# Matching a target mean nearest-neighbour distance in Ce2ZrCoO6 (Fm-3m) by varying the pressure

For Ce2ZrCoO6 (Fm-3m), the aim is a mean nearest-neighbour distance of 2.120 Å within 0.002 Å. The pressure is varied, and each setting is calculated with SevenNet-l3i5 in SevenNet 0.13.0. The calculations are restricted to the following settings: 0, 3, 6, 9 and 12 GPa.

The initial setting is 6 GPa, and it gives 2.107 Å. With the value too low, the choice of the next setting follows from the fact that pressure usually brings the atoms closer together. Accordingly, 3 GPa is tried next, and it yields 2.116 Å.

Since the result is closer but still short of the target, we continue to 0 GPa, which yields 2.126 Å. The target of 2.120 Å lies between the results for 0 GPa and 3 GPa. These are neighbouring settings, and neither is within the tolerance, so the search stops without a match. Of the two, 3 GPa is closer, at 2.116 Å. Drawing a straight line between the results, the target would be reached at about 1.8 GPa.